Finding a prescribed electron affinity within films that contain oxygen

Among 12 films that contain oxygen, we seek one with an electron affinity of 2.58 eV (within 0.10 eV). Candidates are calculated singly, with PBE in VASP 6.6.1, until one meets this. Before these calculations, the structures were relaxed with PBEsol. For each candidate, the band gap is already known from previous calculations. These values are collected below.

```
candidate,crystal structure,film,band gap (eV)
Al4GeO8(001),C2/m,22.7 Å,2.096
ZrO2(100),P4_2/nmc,3.6 Å,3.564
CdSnO3(001),C2/m,14.1 Å,0.932
ScInO3(11-20),R3c,10.8 Å,2.166
MgGeO3(100),C2/m,18.5 Å,2.835
Mg2ZnCdO4(11-20),P3m1,5.0 Å,1.850
PbO2(100),Pbcn,10.1 Å,0.203
Al2SiGeO7(010),Cm,3.9 Å,1.172
Mg3Zn2O5(110),I4/mmm,6.4 Å,2.171
LaTaSi2O8(100),I-4m2,3.4 Å,1.786
BaSrHf2O6(100),I-42m,11.6 Å,3.698
Bi4PClO4(010),C2/m,3.8 Å,1.014
```

Within films that contain oxygen, earlier calculations suggest that a larger band gap usually comes with a smaller electron affinity. That tendency guides which candidate is tried next. For the first candidate, ScInO3(11-20), the electron affinity comes out at 4.40 eV. That is too high, so the next candidate is a crystal with a larger band gap: ZrO2(100), whose band gap is 3.564 eV. It gives 2.54 eV. This crystal meets the requirement, and the search is complete.